We determine the biaxial strain in the (001) plane at which the band gap of Na4BrCl3 (Pm-3m) reaches 5.943 eV within 0.010 eV, using HSE06@PBE calculations in GPAW 26.7.0. The structures used here come from relaxations with PBEsol. We considered exclusively the values 0, +1.5, +3 and +4.5 %.

A first calculation at +1.5 % returns 6.034 eV. Above target after one run, the search continues at +3 %, with a result of 5.941 eV. Since this matches the target of 5.943 eV within the tolerance, no further runs are needed. An interpolation between the runs places the exact value of 5.943 eV near +2.97 %.